The question addressed is at which share of Ce replaced by Zr the volume per atom of CeO2 (fluorite) comes to 12.5 Å³, within 0.1 Å³. It is answered with PBEsol calculations in the unnamed plane-wave code. No settings other than 0, 25, 75 and 100 % can be used for runs.

At 75 %, a value of 11.4 Å³ is obtained in the first run.

A second run at 100 % is needed, because the first value is too low and one run gives no direction. It yields 10.8 Å³.

By linear estimate, the target should be reached at about 29 %. The next run is therefore made at 25 %, which gives 12.5 Å³.

With this, 12.5 Å³ is reached within the tolerance, and no further setting is tried.